Finding the pressure that gives LiBr (wurtzite) its wanted lattice parameter c

Calculations with PBEsol in VASP 6.6.1 tell us at which pressure the lattice parameter c of LiBr (wurtzite) equals 6.4658 Å within 0.0200 Å. Only the settings 0, 1.5, 3 and 4.5 GPa are available for a run, and the search stays within them.

A first run at 4.5 GPa returns 6.2379 Å. At this point the value is too low. The next run uses 1.5 GPa, because pressure usually shortens the lattice parameters, and it gives 6.4599 Å. The result falls within the tolerance, which completes the search.